We searched for the strain along [0001] under uniaxial stress at which the mean nearest-neighbour distance of KSrCO3F (P-6m2) equals 1.8557 Å to within 0.0020 Å. All runs used r2SCAN as implemented in the unnamed plane-wave code. The accessible settings are restricted to 0, +1.5, +3 and +4.5 %.

At 0 %, the first calculation gave 1.8279 Å.
So far the result is too low. It is known that stretching a crystal usually moves its atoms apart. The search therefore moves to +1.5 %. There the value is 1.8415 Å.
A straight line through the last two runs reaches the target at about +3.1 %. The nearest available setting is +3 %, which gave 1.8551 Å.
This lies within the tolerance of the target value. No further runs are needed.